The task is to find the thickness of a film with (100) faces at which Sc2AlIn2N5 (C2/m) has a work function of 5.13 eV, to within 0.01 eV. Each run uses r2SCAN in VASP 6.6.1. Runs can only be done at 4.6, 9.1, 13.7 and 18.3 Å. Nothing in between is available.

The first run, at 13.7 Å, gives 5.15 eV. The value is above the target. To find the direction, a second run is made at 9.1 Å, giving 5.13 eV. After two runs, the setting 9.1 Å gives 5.13 eV and meets the target.